Finding a crystal with a set volume per atom among crystals of space group Ima2

Goal: find among 12 crystals of space group Ima2 a crystal whose volume per atom is 28.373 Å³, within 0.800 Å³. Each candidate was calculated separately with LDA in VASP 6.6.1. Each candidate's mean atomic mass was available before the search:

```
candidate  mean atomic mass (u)
Cs2CoAsI                  105.3
HfSiO4                     45.1
GeSnN2                     54.8
ZnSnN2                     53.0
ZnSiN2                     30.4
CoSnPb                    128.3
ZnGeN2                     41.5
ZrWGe                     115.9
HfSnN2                     81.3
ZrWSi                     101.0
Cs2MgAsI                   98.4
GaAlSb2                    85.1
```

The choice followed earlier results for crystals of space group Ima2, in which a higher mean atomic mass was mostly accompanied by a larger volume per atom. First calculated was ZnGeN2, with a volume per atom of 13.077 Å³. This was too low, so a crystal with a higher mean atomic mass came next: Cs2MgAsI, whose mean atomic mass is 98.4 u. It gave 39.835 Å³. A straight line through the last two results put the target at a mean atomic mass of about 74.0 u. The nearest remaining candidate was HfSnN2 (81.3 u), which gave 16.175 Å³. A linear estimate gave about 90.1 u for the mean atomic mass. The closest candidate left was GaAlSb2, with 85.1 u, and it came out at 28.308 Å³. This was the crystal we were looking for, so the search ended after four runs.